### Locating the biaxial strain in the (100) plane that yields a desired strain normal to the plane for Ni3PtGe4 (Pm)

Using the unnamed code with PBE, we search for the biaxial strain in the (100) plane that brings the strain normal to the plane of Ni3PtGe4 (Pm) to 0.48 % within 0.10 %. The accessible settings are restricted to -1, -0.5, +0.5 and +1 %.

Starting from +0.5 %, the calculation gives -0.51 %. -1 % is chosen next because the value is too low and a crystal that is stretched in a plane usually gets thinner across it. This run gives 1.09 %. A linear estimate from the last two points places the target near -0.43 %. We run the closest setting, -0.5 %, and obtain 0.52 %. The result is close enough to the target of 0.48 %, so no further runs are needed.